Selecting from crystals that contain lithium for a required Debye temperature

Among 11 crystals that contain lithium, we search for one whose Debye temperature is 377 K within 20 K. The candidates are calculated one by one with PBE, using VASP. The candidates and their volume per atom, as known from earlier calculations, are these:

\begin{tabular}{lrr}
\hline
candidate & structure & volume per atom (Å³) \\
\hline
NaLiCu2O4 & P-1 & 11.0 \\
Li3In & Fm-3m & 18.5 \\
NaLiTa2O6 & P4/mmm & 12.5 \\
LiIn2Pd & Heusler & 18.3 \\
Li4MgHg3 & Im-3m & 18.5 \\
LiSn2SbO6 & R3 & 13.0 \\
Li2NbVO6 & R-3 & 10.1 \\
LiH & rock salt & 8.0 \\
LiTlF4 & R-3m & 12.9 \\
LiMgSn & half-Heusler & 22.1 \\
LiMgSb & half-Heusler & 21.6 \\
\hline
\end{tabular}

In crystals that contain lithium, as earlier results show, the Debye temperature mostly decreases as the volume per atom becomes larger. This served as our guide in the search.

The search begins with Li3In. Its Debye temperature is 274 K.

The last result falls short, so we go to LiSn2SbO6, where the volume per atom is smaller (13.0 Å³). The calculation gives 369 K.

Since this crystal meets the target, we stop here.